## Selecting a crystal by ionisation energy from films that contain sulfur

Among 8 films that contain sulfur, one with an ionisation energy of 4.771 eV, within 0.030 eV, was sought by calculating candidates in sequence with CP2K 2026.2 and LDA. The geometry of each crystal comes from a prior relaxation with PBEsol.

I list below the band gap of the candidates, as known from earlier calculations.

| candidate | crystal structure | film | band gap (eV) |
|---|---|---|---|
| Pb5TeSeS3(11-20) | R3m | 6.4 Å | 0.523 |
| Ag2GeS3(100) | Cmc2_1 | 17.5 Å | 0.758 |
| In2CS(11-20) | R3m | 7.6 Å | 0.530 |
| CaZrS3(010) | Pnma | 7.4 Å | 1.309 |
| Sc2SeSO(11-20) | P6_3mc | 5.3 Å | 1.421 |
| Zn2TeS(11-20) | P3m1 | 8.1 Å | 1.965 |
| GaCuSeS(010) | Cc | 3.8 Å | 1.953 |
| Zn3Cd2Se2S3(11-20) | R3m | 6.0 Å | 2.033 |

For films that contain sulfur, earlier results indicate that the ionisation energy is mostly higher where the band gap is larger. I chose the candidates accordingly. I began with GaCuSeS(010), which gave 5.795 eV. The value was too high. Pb5TeSeS3(11-20) has a smaller band gap (0.523 eV) and gave 4.764 eV. That places the crystal within the tolerance, and the search among the candidates ended there.